**Selecting from point defects in crystals that contain selenium by change in volume per atom**

We search 11 point defects in crystals that contain selenium for one with a change in volume per atom of -4.664 % to within 0.200 %. Candidates are calculated one after another using PBEsol in Quantum ESPRESSO 7.5.

The table below lists the distance to the site's neighbours of the candidates, as obtained in earlier calculations.

| candidate | crystal structure | defect | mean distance to neighbours (Å) |
|---|---|---|---|
| Fe5CuSe6 | P-3m1 | 16.7% P | 2.348 |
| PdSbSe | P2_13 | Br-doped, cell of 24 atoms | 2.728 |
| SnSe | rock salt | Ge-doped, cell of 32 atoms | 2.900 |
| Zn3SeS2 | P3m1 | 25% N | 2.281 |
| Mg6TeSeS4 | P3 | 16.7% Ag | 2.508 |
| Sn3Te2Se | P-3m1 | Br-doped, cell of 24 atoms | 3.122 |
| CdCu2SnSe4 | I-42m | Sb-doped, cell of 32 atoms | 2.674 |
| MgCd4Se4S | Imm2 | 25% As | 2.633 |
| FeSe2 | Pnnm | S-doped, cell of 24 atoms | 2.325 |
| Cd3Hg3Se4S2 | P3m1 | Br-doped, cell of 36 atoms | 2.950 |
| Cu4Te3Se | P-6m2 | As-doped, cell of 32 atoms | 2.593 |

For point defects in crystals that contain selenium, earlier results indicate that the change in volume per atom is mostly larger when the distance to the site's neighbours is larger. The search makes use of this. A first calculation for MgCd4Se4S with 25% As yields -0.615 %. Since the result is too high, the next candidate should have a smaller distance to the site's neighbours. We choose S-doped FeSe2, with 2.325 Å, and obtain -1.080 %. The result lies above the target. Moving to a smaller distance to the site's neighbours, we calculate Zn3SeS2 with 25% N (distance to the site's neighbours 2.281 Å) and find -4.603 %. With this result, the crystal sought has been found, after three runs in total.